Using SevenNet-0 in SevenNet 0.13.0, runs on AlAg (R-3m) are made at several values of share of Ag replaced by Ni until the mean nearest-neighbour distance comes to 2.50 Å, within 0.01 Å. It should be recorded that runs were possible at 0, 25, 50, 75 and 100 % and at no other settings.

A first calculation was made at 75 %. It gave 2.59 Å.
As the value is too high and the direction is not yet known, a second point was calculated at 50 %. The result was 2.64 Å.
Since the previous step led away from the target, 100 % was tried on the other side. The result was 2.50 Å.
With 2.50 Å at 100 %, the target of 2.50 Å is met. The search is complete after three runs.